# Which biaxial strain in the (110) plane brings GeC (zinc blende) to the wanted density

Here is how I looked for the biaxial strain in the (110) plane that brings the density of GeC (zinc blende) to 6.13 g/cm³, within 0.01 g/cm³. All runs used PET-OMAD-S in UPET. Only -2.25, -1.5, -0.75 and 0 % are available as settings for these runs.

I started at 0 %, which gave 5.91 g/cm³. With the current value too low, and given that stretching a crystal usually lowers its density, the sensible next step was -0.75 %. It produced 5.99 g/cm³. The last two runs, joined by a straight line, point to roughly -2.06 %. I used -2.25 %, the closest available, and it gave 6.13 g/cm³. That was close enough, so the search ended after three runs.